We seek the biaxial strain in the (0001) plane that brings the mean nearest-neighbour distance of NaCoO2 (R-3m) to 2.0197 Å, within 0.0006 Å, using PET-OMAD-S calculations in UPET 0.3.1. Only the settings -0.5, 0, +0.5 and +1 % are available for calculation.

At +1 %, the first run gives 2.0325 Å.

Result so far: too high. Known relation: stretching a crystal usually moves its atoms apart. Next setting accordingly: 0 %. Value: 2.0236 Å.

A straight line through the last two runs reaches the target at about -0.44 %. The nearest available setting is -0.5 %, which gives 2.0198 Å.

That meets the target of 2.0197 Å within the tolerance, so no further run is needed.